## The shortest interatomic distance of BiOF (P4/nmm) as a function of pressure

Using the unnamed code with PBEsol, we search for the pressure giving BiOF (P4/nmm) a shortest interatomic distance of 2.270 Å, within 0.001 Å. The available settings are -2, -1, 0, 0.7, 1.5, 3, 5 and 10 GPa, and runs are limited to these.

At 5 GPa, the first result is 2.254 Å. The value so far is too low. Since pressure usually brings the atoms closer together, the next run uses 0.7 GPa, which gives 2.270 Å. With 2.270 Å at 0.7 GPa, the target of 2.270 Å is met after two runs.